Goal: find the biaxial strain in the (0001) plane at which Ga2TeSe (P-3m1) has a density of 5.114 g/cm³, within 0.010 g/cm³. We use PBE+D3(BJ) calculations in VASP 6.6.1. The data set covers 0, +1.2, +2.4 and +3.6 % and no other settings.

The first run, at 0 %, gives 5.277 g/cm³.

The current value is too high. The next setting is +1.2 %, because stretching a crystal usually lowers its density. The result is 5.187 g/cm³.

The last two runs give a linear estimate of about +2.2 %. The next run is at +2.4 %, the nearest available setting. It gives 5.113 g/cm³.

The result is within the tolerance, so no further run is needed.